Target: a volume per atom of 19.95 Å³ within 0.80 Å³, among 10 crystals of space group R-3m. Each candidate is calculated in turn with PBE+D3(BJ) in the unnamed plane-wave code.

Candidates and their known mean atomic mass:

| candidate | mean atomic mass (u) |
|---|---|
| C | 12.0 |
| PtC2 | 73.0 |
| Bi2Se3 | 131.0 |
| Bi | 209.0 |
| BeF | 14.0 |
| BN | 12.4 |
| P | 31.0 |
| SnO2 | 50.2 |
| As | 74.9 |
| MoS2 | 53.4 |

In earlier results for crystals of space group R-3m, mean atomic masses and volumes per atom mostly rise together: a higher mean atomic mass usually means a larger volume per atom. This guides the choice.

First candidate: C, 8.85 Å³.

Since the result falls short, the next pick has a higher mean atomic mass: PtC2 at 73.0 u, yielding 10.14 Å³.

Below the target, so a higher mean atomic mass is tried next. Bi2Se3, at 131.0 u, gives 28.20 Å³.

The result is too high, which points to a lower mean atomic mass. The next candidate is therefore As, with a mean atomic mass of 74.9 u, and it gives 20.89 Å³.

Search ended without a match after four runs. The results so far and the search rule place the wanted mean atomic mass between 73.0 u and 74.9 u, but no untried candidate falls in that range. Closest result: As, with 20.89 Å³.